### Band gap across crystals that contain tin: finding a crystal with a set value

Among 15 crystals that contain tin, we search for one with a band gap of 4.877 eV within 0.200 eV, calculating each candidate separately with r2SCAN0 in VASP. These values were computed on structures relaxed beforehand with r2SCAN. We start from the mean atomic mass, which is known for all candidates:

```
candidate     structure  mean atomic mass (u)
PtSnS4             Imma                 73.67
SnO2           I4_1/amd                 50.24
Rb2SnBr6          Fm-3m                 85.45
MnSnO3              R-3                 44.33
Rb2SnF6           Fm-3m                 44.85
NiSnO3              R-3                 45.08
Cd2Ag4GeSnS8         Pm                 69.01
BaSn2PbO6        P4/mmm                 67.79
Si7Sn             I-42m                 39.41
MgZnSn2As4        I-42m                 78.35
Rb2SnI6           Fm-3m                116.78
Rb2SnCl6          Fm-3m                 55.82
CaTi2SnO6          P4mm                 35.05
TiSnO4             Pnc2                 38.43
ZnSnAs2           P-4m2                 83.48
```

Earlier results for crystals that contain tin show that those with a higher mean atomic mass mostly have a smaller band gap. This guides the choice of the next candidate.

1. A first calculation on Cd2Ag4GeSnS8 returns 2.504 eV.
2. Too low, then. Next is Rb2SnF6, whose mean atomic mass of 44.85 u is lower, and it yields 9.226 eV.
3. Next, a linear estimate gives a mean atomic mass of about 60.48 u, and Rb2SnCl6, with 55.82 u, is the closest candidate left. It gives 4.902 eV.

Since this crystal meets the target, the search is complete after three runs.